For Al3InN4 (Pm-3m), the aim is a volume per atom of 9.309 Å³, within 0.008 Å³, and the quantity to be varied is the strain along [110] under uniaxial stress. The calculations were carried out at the LDA level in VASP 6.6.1. Calculations are, however, available only at -3, -2, -1 and 0 %, so the answer must be drawn from these settings alone.

We begin at 0 %, which gives 9.419 Å³. -1 % is the setting taken next. The reasoning is straightforward: the value is at present too high, and stretching a crystal usually gives it more volume. At -1 % the calculation gives 9.363 Å³. A linear estimate from the last two points places the target near -2.0 %, so the next run is at -2 %, the closest setting available. It gives 9.307 Å³. This agrees with the target of 9.309 Å³ to within the tolerance, and the search ends after three runs.

The calculations just described are summarised, run by run and in the order performed, in the following table.

\begin{tabular}{lr}
\hline
strain (\%) & volume per atom (Å³) \\
\hline
0 & 9.419 \\
-1 & 9.363 \\
-2 & 9.307 \\
\hline
\end{tabular}